Goal: among 12 crystals that contain nitrogen, one with an effective hole mass of 0.334 mₑ, within 0.070 mₑ. Candidates run one by one with PBEsol in VASP. Each candidate already has a calculated band gap, listed below.

| candidate | band gap (eV) |
|---|---|
| Y4GaN5 (R-3m) | 0.46 |
| Sc2In3B3N8 (Pm) | 0.91 |
| Y3AlInN5 (Imm2) | 0.82 |
| Al5Ga3N8 (Cm) | 3.21 |
| YAlN2 (P-6m2) | 0.41 |
| Ca2CdC3N6 (C2/m) | 2.93 |
| ScAlGa2N4 (P-4m2) | 2.23 |
| InAlN2 (P-6m2) | 0.69 |
| Sc2AlGaInN5 (C2/m) | 0.90 |
| AlIn3N4 (C2/m) | 0.68 |
| YGa2N3 (Cm) | 1.16 |
| Y4AlInN6 (P3m1) | 1.01 |

In earlier results for crystals that contain nitrogen, the effective hole mass is mostly larger when the band gap is larger. This is used to pick candidates. Beginning with Sc2AlGaInN5, the result is 0.665 mₑ. To bring the result down, YAlN2 was tried, having a smaller band gap of 0.41 eV. It gives 0.208 mₑ. The last two results, joined by a straight line, reach the target at a band gap of approximately 0.55 eV. The next candidate is therefore Y4GaN5 (0.46 eV), giving 0.497 mₑ. For the wanted crystal, the search rule and the results so far give a band gap between 0.41 eV and 0.46 eV. All untried candidates lie outside this range, so the search ends without a match. YAlN2 came closest, at 0.208 mₑ.